## Screening films with (111) faces that contain aluminium by surface energy

Which of 10 films with (111) faces that contain aluminium has a surface energy of 0.78 J/m², within 0.05 J/m²? We calculate the surface energy with MACE-MPA-0 in MACE, one candidate at a time. Previous calculations supply the mean nearest-neighbour distance for all candidates, which the table shows.

```
candidate   crystal structure    film  mean nearest-neighbour distance (Å)
Al3Ir(111)         Cu3Au type   8.9 Å                                 2.69
Al2Cu(111)       antifluorite   9.9 Å                                 2.47
AlFe3(111)         Cu3Au type   4.2 Å                                 2.46
LiAl3(111)         Cu3Au type   6.9 Å                                 2.82
Al3Rh(111)         Cu3Au type   4.4 Å                                 2.72
AlCo3(111)         Cu3Au type   8.1 Å                                 2.44
Zr3Al(111)         Cu3Au type  10.1 Å                                 2.98
Al(111)                   fcc  11.7 Å                                 2.85
Al2Au(111)       antifluorite  17.3 Å                                 2.60
Al3Ni(111)         Cu3Au type  11.1 Å                                 2.60
```

Earlier results on films with (111) faces that contain aluminium point to a trend: where the mean nearest-neighbour distance is larger, the surface energy is mostly lower. This trend guides the choice.

First we calculate AlCo3(111), which gives a surface energy of 1.88 J/m². That is too high, so we turn to a crystal with a larger mean nearest-neighbour distance: Al(111), with 2.85 Å. It gives 0.78 J/m². So this is the crystal we want. The search takes two runs in total.